# Determination of the pressure that gives Co4Si3Ge (P2_1) the required density

The pressure is varied until the density of Co4Si3Ge (P2_1) equals 7.71 g/cm³ to within 0.02 g/cm³. Each run is a calculation with r2SCAN in the unnamed plane-wave code. The set of admissible settings is restricted to 0, 2.5, 5, 7.5 and 10 GPa.

A first calculation is carried out at 0 GPa. It gives 7.49 g/cm³. At this stage the result is too low. It is known that pressure raises the density. The search therefore moves to 2.5 GPa, where the calculated value is 7.57 g/cm³. On a linear estimate from the last two runs, the target lies near 6.9 GPa. The closest setting available is 7.5 GPa, and the result there is 7.72 g/cm³. This value agrees with the target of 7.71 g/cm³ within the tolerance, so no further run is required.